# Search over share of Na replaced by Cs for a target volume per atom of NaCl (rock salt)

The task was to determine at which share of Na replaced by Cs NaCl (rock salt) has a volume per atom of 40.516 Å³ to within 0.900 Å³. I answered it with PBEsol runs in Quantum ESPRESSO 7.5. I can only run calculations at the following settings: 0, 25, 50, 75 and 100 %.

I started at 25 % and obtained 29.358 Å³. The value is below the target. To find the direction, I tried 75 %, which gave 37.874 Å³.

The linear estimate from the two latest runs is 91 %. Taking the nearest setting, 100 %, I obtained 40.881 Å³. The result lies within the tolerance of the target, so no further runs are needed.